### Finding a target volume per atom for Ga3InN4 (P3m1) by varying the share of In replaced by Al

Our question is simple to state: what share of In replaced by Al brings the volume per atom of Ga3InN4 (P3m1) to 12.05 Å³, to within 0.06 Å³? Calculations with PET-OMat-S+D3(BJ) in UPET will tell us. Runs are available at 0, 33.3, 66.7 and 100 % and at no other settings.

Our starting point is 66.7 %, which gives 11.62 Å³. Since the value is too low and one run gives no direction, we probe at 100 %. This gives 11.23 Å³. The straight line through our last two points crosses the target near 30 %. Running at 33.3 %, the closest setting, gives 12.07 Å³. That is within the tolerance, and no further runs are needed.